We run VASP with r2SCAN on Si3Sn (P3m1) and change the pressure until the density lands on 3.624 g/cm³, within 0.007 g/cm³. We can only run calculations at 0, 1, 2 and 3 GPa, so those are the settings we have to work with.

At 0 GPa, our first calculation gives 3.578 g/cm³. Right now we are too low. Here the physics helps: pressure raises the density. That points us to 1 GPa, which gives 3.623 g/cm³. That is within the tolerance, so we stop here after two runs.